Goal: among 11 crystals that contain potassium, find one whose band gap is 4.104 eV within 0.200 eV. Method: PBE+D3(BJ) calculations in Quantum ESPRESSO 7.5, one candidate after another.

Below, the candidates are listed together with their mean atomic mass, which is known beforehand.

| candidate | structure | mean atomic mass (u) |
|---|---|---|
| K2Be2SbAs | P-6m2 | 48.8 |
| KBH8O7 | P-1 | 10.0 |
| K3Bi | Fm-3m | 81.6 |
| KS3Cl | R3m | 34.1 |
| KNaZn2F6 | Fm-3m | 30.7 |
| K2MgF4 | I4/mmm | 25.5 |
| KHg3O2 | Pmma | 112.1 |
| KCl | rock salt | 37.3 |
| K4SrSe2F2 | P4/mmm | 48.9 |
| RbKBr2O8 | R3m | 34.4 |
| KNaHgTe2 | P-4m2 | 103.6 |

Earlier results for crystals that contain potassium show that those with a higher mean atomic mass mostly have a smaller band gap. This rule guides the choice of the next candidate. The first calculation is for KHg3O2 and gives 0.000 eV. Too low. Following the rule of thumb, we pick K2Be2SbAs, with a lower mean atomic mass of 48.8 u. The result is 0.498 eV. This is too low, so the next candidate should have a lower mean atomic mass. We take KBH8O7, whose mean atomic mass is 10.0 u. It gives 3.974 eV. This crystal meets the target of 4.104 eV within the tolerance. The search ends here, after three runs.